One candidate at a time, PET-MAD-S 1.6 runs in UPET 0.3.1 look for a crystal among 12 crystals that contain bromine with a volume per atom of 28.83 Å³, within 0.80 Å³.

Known mean atomic mass of the candidates:

```
candidate             structure  mean atomic mass (u)
NaBrF2                     R-3m                 35.22
RbBr2F                   P4/mmm                 66.07
LiCuBrCl                   P3m1                 46.46
K2GeSnBr6                    Pm                 74.90
NaLi3AgBr2Cl3              Imm2                 41.78
CsSnIBr2                 P4/mmm                107.67
RbHgBr3        cubic perovskite                105.15
Ca3BBr3N2                   R32                 44.31
NaBr                  CsCl type                 51.45
Zn2CdBr4F2               I4/mmm                 66.75
Li3WBr6                   Fm-3m                 68.41
CsKPb2Br6                  Amm2                106.58
```

Since a higher mean atomic mass has mostly meant a larger volume per atom for crystals that contain bromine in earlier results, the next candidate is picked by its mean atomic mass.

The search starts with NaBrF2, which gives 18.25 Å³. Since the result falls short of the target, the next candidate is chosen with a higher mean atomic mass. This is K2GeSnBr6, with a mean atomic mass of 74.90 u, and its calculation yields 35.50 Å³. The linear estimate from the last two results is a mean atomic mass of about 59.56 u. The closest remaining candidate is RbBr2F, at 66.07 u: 29.94 Å³. To come down, the next choice is NaBr, whose mean atomic mass of 51.45 u is lower. It gives 25.04 Å³. Outcome: none. By the search rule and the results so far, the mean atomic mass should lie between 51.45 u and 66.07 u. No remaining candidate has a mean atomic mass in that interval. The nearest value came from RbBr2F (29.94 Å³).